The aim is to find the biaxial strain in the (0001) plane at which Pb6SeS5 (P-3m1) has a volume per atom of 27.900 Å³, within 0.070 Å³. Method: PBE in Quantum ESPRESSO 7.5. The search is limited to -2.4, -1.2, 0, +1.2 and +2.4 %, as runs at other settings are not possible.

The first run, at 0 %, gives 27.525 Å³. +2.4 % comes next, because stretching a crystal usually gives it more volume and the value so far is too low. It gives 28.167 Å³. The last two results, joined by a straight line, hit the target at about +1.4 %. A run at +1.2 %, the nearest setting, gives 27.851 Å³. That result is close enough to 27.900 Å³. The search stops after three runs.